At which biaxial strain in the (11-20) plane does the volume per atom of BaTiO3 (R3m) reach 13.313 Å³, within 0.030 Å³? Calculations with MACE-MPA-0 in MACE answer this. The choice is limited to -1.6, -0.8, 0, +0.8 and +1.6 %, since these are the only settings at which runs can be made.

A first run is made at 0 %. It gives 13.482 Å³.
It is known that stretching a crystal usually gives it more volume. As the value obtained so far is too high, the search moves to −1.6 %, and the result there is 13.152 Å³.
A linear estimate from the last two results places the target near −0.82 %, so the next run is at −0.8 %, the closest setting. It gives 13.316 Å³.
The result lies within the tolerance, and the search stops here.